Ca2CuCl2O2 (I4/mmm): choice of biaxial strain in the (001) plane for a target mean nearest-neighbour distance

LDA calculations in Quantum ESPRESSO are used to find the biaxial strain in the (001) plane that gives Ca2CuCl2O2 (I4/mmm) a mean nearest-neighbour distance of 2.2781 Å. A result within 0.0007 Å counts as a match. Runs are available only at -1, 0, +1 and +2 %.

Starting at 0 % gives a value of 2.2728 Å.
The last result was too low. The choice of the next setting follows from the fact that stretching a crystal usually moves its atoms apart. That setting is +1 %. It yields 2.2778 Å.
This is within the tolerance of the target. The search ends.